Which of 12 crystals of space group R-3 that contain oxygen has a minimum direct gap of 6.692 eV, within 0.100 eV? To find out, the minimum direct gap is calculated with G0W0@PBE in VASP, one candidate at a time. All values refer to crystal structures that were relaxed beforehand with PBEsol.

What is known beforehand is the mean atomic mass of each crystal, listed in the table below.

| candidate | mean atomic mass (u) |
|---|---|
| CaCdC2O6 | 27 |
| CaPbC2O6 | 37 |
| MgTiB2O6 | 19 |
| CaSnB2O6 | 28 |
| MgZrB2O6 | 23 |
| Na2MoSnO6 | 36 |
| Ba2TaBiO6 | 76 |
| NaNbO3 | 33 |
| AlGaO3 | 29 |
| ZnSiO3 | 28 |
| CuBiC2O6 | 39 |
| Al2O3 | 20 |

Past results for crystals of space group R-3 that contain oxygen suggest that a higher mean atomic mass mostly comes with a smaller minimum direct gap. The search leans on that tendency when picking candidates.

To start with, Al2O3 is calculated and gives 8.508 eV.

That is too high, so the next candidate should have a higher mean atomic mass: CaPbC2O6, with 37 u. It gives 6.210 eV.

Joining the last two results with a straight line points to a mean atomic mass of about 33 u. Among those still untried, NaNbO3 (33 u) is nearest, and its result is 6.064 eV.

NaNbO3 breaks the rule of thumb by moving away from the target, so more than the mean atomic mass must be at work. The search continues nonetheless. Being too low, the result points towards a lower mean atomic mass, so CaSnB2O6 is tried next. Its mean atomic mass is 28 u, and it yields 6.642 eV.

The result sits close enough to the target to settle the matter, and the search ends with this crystal after four runs.